Exercise: at which biaxial strain in the (0001) plane does the volume per atom of BaCoO3 (P6_3/mmc) reach 12.66 Å³, within 0.03 Å³? Calculations with PBEsol in VASP 6.6.1 answer this. Only the settings -1, 0, +1 and +2 % can be used for runs.

We begin at 0 % and obtain 12.89 Å³.

With the value too high and given that stretching a crystal usually gives it more volume, the search moves to -1 %. Result: 12.67 Å³. The result meets the target 12.66 Å³ within the tolerance, so no further run is needed.